This section asks one question. What strain along [110] under uniaxial stress gives ZrO2 (P4_2/nmc) a mean nearest-neighbour distance of 2.0621 Å, within 0.0005 Å? Runs with PBE in GPAW settle it. Only the settings -2.25, -1.5, -0.75 and 0 % are available for runs.

We start at 0 %. The result is 2.0715 Å. The current result is too high. Because stretching a crystal usually moves its atoms apart, the search turned to −1.5 %, which gave 2.0656 Å. The last two runs suggest, on a straight line, about −2.39 %. So the next run is at −2.25 %, the nearest setting. It gives 2.0623 Å. This is close enough to the target of 2.0621 Å. The search stops here.